Among 8 aluminium vacancies, I looked for one with a defect formation energy of 3.002 eV (within 0.300 eV), calculating the candidates one after another with PET-OMat-S in UPET. The candidates and their outward shifts of the neighbours, as obtained in earlier calculations, are as follows:

| candidate | crystal structure | defect | mean outward shift of neighbours (Å) |
|---|---|---|---|
| Al8Cu2PtRu | C222 | Al vacancy (next to 11 Al, 2 Cu, 1 Pt and 1 Ru), cell of 35 atoms | -0.013 |
| Al2In5P5N2 | Imm2 | Al vacancy (next to 4 P), cell of 27 atoms | -0.443 |
| AlGa2N3 | Imm2 | Al vacancy, cell of 29 atoms | 0.230 |
| ZnAlInO4 | R3m | Al vacancy, cell of 48 atoms | 0.308 |
| MgAl3B8 | P6/mmm | Al vacancy (site 2 of 2), cell of 47 atoms | -0.006 |
| Al2GaN3 | P3m1 | Al vacancy (site 1 of 2), cell of 23 atoms | 0.235 |
| ScAl5N6 | R3 | Al vacancy (site 2 of 3), cell of 23 atoms | 0.297 |
| AlAs | wurtzite | Al vacancy, cell of 47 atoms | -0.192 |

Among aluminium vacancies, earlier results indicate that a larger outward shift of the neighbours usually goes with a higher defect formation energy. That trend is used to guide the search.

1. The search begins with the Al vacancy in Al2GaN3, for which the defect formation energy is 8.886 eV.
2. Being too high, this calls for a candidate with an outward shift of the neighbours that is smaller. The Al vacancy in AlAs, at -0.192 Å, gives 2.965 eV.

That matches the target of 3.002 eV, and the search ends after two runs.